Which share of Hg replaced by Zn brings the lattice parameter a of Cd3Hg2Te4Se (I-4m2) to 4.5046 Å, within 0.0050 Å? Calculations with Stillinger-Weber, carried out in LAMMPS, settle this. Calculations can be run only at the settings 0, 25, 50, 75 and 100 %.

Starting at 100 %, we obtain 4.4088 Å.
The opening run sat at one end of the range of settings. Its value is too low. This leaves only the settings on one side. The search continues with 50 %, which yields 4.4607 Å.
The last two runs define a straight line. It meets the target at roughly 8 %, so the next run is at 0 %. The value is 4.5022 Å.
The tolerance is satisfied. The search therefore ends.